The target is a transverse strain of 0.52 % for Zn2AlNi3 (P4/mmm), within 0.10 %, and the setting to find is the strain along [110] under uniaxial stress. The runs used PBE in VASP. We can only run the calculations at -2.4, -1.2, +1.2 and +2.4 %.

Run one, at -2.4 %: 1.10 %.

The value so far is too high. Since a crystal that is stretched in one direction usually shrinks across it, the next run was +1.2 %, which gave -0.54 %.

A straight line through the last two runs reaches the target at about -1.1 %. The nearest available setting is -1.2 %, which gives 0.54 %.

That is close enough to 0.52 %, so no further runs are needed.